A wanted minimum direct gap among crystals that contain sodium: work so far

I have 10 crystals that contain sodium to choose from, and I want one with a minimum direct gap of 4.5 eV within 0.1 eV. I compute the minimum direct gap for one candidate at a time, with WC in GPAW. The starting point was a set of structures relaxed earlier with PBE.

The mean atomic mass of each candidate is already known and is listed below.

```
candidate          structure  mean atomic mass (u)
NaBiO2              P6_3/mmc                 65.99
Na5LiS6                 Amm2                 26.19
KNaSe                   Pnma                 47.02
Na2Si2O5                Ccc2                 20.24
NaLiAs2F12              R-3m                 25.48
NaNbO3      cubic perovskite                 32.78
NaLiTa2O6               Amm2                 48.78
NaLiIr2O4               P2/m                 59.80
NaLiTaNbO6                C2                 39.98
NaLiBr2               P4/mmm                 47.43
```

For crystals that contain sodium, the minimum direct gap is mostly smaller where the mean atomic mass is higher, according to earlier results. This guided my choice.

The first candidate is NaLiTaNbO6, with a minimum direct gap of 3.9 eV. The value is too low. So the next pick is NaNbO3, whose mean atomic mass is lower, at 32.78 u. It gives 2.3 eV. The result for NaNbO3 moved away from the target, against the rule of thumb, so the mean atomic mass is not all that counts. I continue the search. Since the result is too low, I moved to Na2Si2O5, whose mean atomic mass is lower at 20.24 u. The result is 4.5 eV. With this result, I have found the crystal I was looking for, after three runs.